There are 11 candidates, all crystals of two elements. The goal is a mean nearest-neighbour distance of 2.140 Å, with a tolerance of 0.040 Å. Calculations use r2SCAN in VASP, one crystal at a time.

The table below gives the known mean atomic mass of each candidate.

| candidate | mean atomic mass (u) |
|---|---|
| Al2Co (Cmmm) | 38 |
| TiC (rock salt) | 30 |
| CaGe2 (R-3m) | 62 |
| YC6 (Pm-3m) | 23 |
| TiNi3 (P6_3/mmc) | 56 |
| TiAl (WC type) | 37 |
| AlCd7 (P4/mmm) | 102 |
| AuSn (rock salt) | 158 |
| NbO2 (fluorite) | 42 |
| In3Sb (Pmm2) | 117 |
| TaAg3 (Cu3Au type) | 126 |

Earlier results cover crystals of two elements. In these, the mean nearest-neighbour distance is mostly larger where the mean atomic mass is higher. The search uses this as a guide.

First up: TaAg3, with a calculated mean nearest-neighbour distance of 2.922 Å. Too high. TiNi3, with a lower mean atomic mass of 56 u, comes next. It yields 2.489 Å. The result exceeds the target. So the search moves to a lower mean atomic mass, picking TiC (30 u). The result is 2.166 Å. The result matches 2.140 Å. This crystal is the answer.